My question here is which of 10 crystals that contain aluminium reaches a band gap of 1.230 eV, with a tolerance of 0.100 eV. I answered it by calculating candidates one after another with r2SCAN in VASP. Before these calculations, I relaxed the structures with a different method, PBE. To guide the search, I use the mean atomic mass, which is known for all candidates and given below.

| candidate | mean atomic mass (u) |
|---|---|
| ScAlInN3 (Imm2) | 38 |
| Sc2AlInN4 (P2/m) | 36 |
| Al2In2SbAs2P (Pm) | 73 |
| YAl2GaO6 (R3) | 31 |
| Al5Ni2 (R-3m) | 36 |
| GaAlN2 (Pmc2_1) | 31 |
| AlAg (Pmmn) | 67 |
| Mg5AlIn (C2/m) | 38 |
| Al5Pt (P4/mmm) | 55 |
| Al6BAs6P (Imm2) | 47 |

My choice is guided by earlier results for crystals that contain aluminium, in which those with a higher mean atomic mass mostly show a smaller band gap.

I began with GaAlN2, for which the band gap comes out as 3.344 eV. The result is above the target. Moving to a higher mean atomic mass, I took Al6BAs6P, at 47 u, which gives 1.223 eV. I stop here, since this crystal meets the target of 1.230 eV.